**Search of crystals of space group P3m1 for a crystal of given mean nearest-neighbour distance**

Which of 10 crystals of space group P3m1 has a mean nearest-neighbour distance of 2.550 Å, within 0.020 Å? I calculate the mean nearest-neighbour distance one candidate at a time with PET-MAD-S 1.6 in UPET. The mean atomic mass is already known for each candidate, as listed below.

```
candidate,mean atomic mass (u)
ZnBe3Hg2Te6,104.93
Al3SbN2,38.45
Si6GeSn2C7,35.16
Al3BiAs2,73.30
TaVC,81.30
Ir7Si2Ge2,140.63
In4AsP3,78.39
NbVBC,41.67
ZrZnN2,46.15
HfSi4C5,35.09
```

For crystals of space group P3m1, earlier results show mean atomic mass and mean nearest-neighbour distance mostly rising together: a higher mean atomic mass usually means a larger mean nearest-neighbour distance. I pick candidates accordingly.

Starting with ZrZnN2, I obtain 2.031 Å. The result is below the target. Next is ZnBe3Hg2Te6, whose mean atomic mass is higher at 104.93 u. It gives 2.543 Å. The result is close enough to 2.550 Å. I take this crystal as the answer.